Let us find the pressure at which BN (zinc blende) reaches a lattice parameter a of 3.6087 Å, to within 0.0009 Å. We try settings one at a time, calculating each with SevenNet at the SevenNet-l3i5 level. For this exercise, a calculation can be done at 0, 1.5, 3 and 6 GPa, but not in between or beyond these values.

We start at 1.5 GPa. The result is 3.6136 Å.

With the result too high, we use a piece of physics: pressure usually shortens the lattice parameters. That puts the next setting at 6 GPa, and the calculation gives 3.6009 Å.

Drawing a straight line through the last two points, we expect the target near 3.2 GPa. We run the closest setting, 3 GPa, and get 3.6092 Å.

That is within the tolerance of the target, so no further runs are needed.